Goal for Pt6Si2Ge (P31m): find the pressure that gives a change in volume per atom of −2.90 %, to within 0.10 %. Runs are done in VASP 6.6.1 at the PBEsol level. Calculations are limited to 2, 4, 6 and 8 GPa.

Beginning with 2 GPa, the value comes out at −1.07 %. First run used the outermost setting, and the value was too high. That leaves settings on one side only. Next: 6 GPa, which gives −2.93 %. Target reached, and the search ends after two runs.